The task is to determine the share of P replaced by As that brings the mean nearest-neighbour distance of CaAgP (P-62m) to 2.7517 Å within 0.0040 Å. All runs use PBEsol in the unnamed plane-wave code. The set of permitted settings is 0, 33.3, 66.7 and 100 %. Runs outside this set are not possible.

The first run, at 0 %, gives 2.7184 Å. Result of the first run, made at an extreme setting: too low. This leaves settings on one side only. 33.3 % is run next and gives 2.7375 Å. By a linear estimate, the target lies at about 58 %. Running at the nearest available setting, 66.7 %, gives 2.7526 Å. This is within tolerance of the target, and the search ends.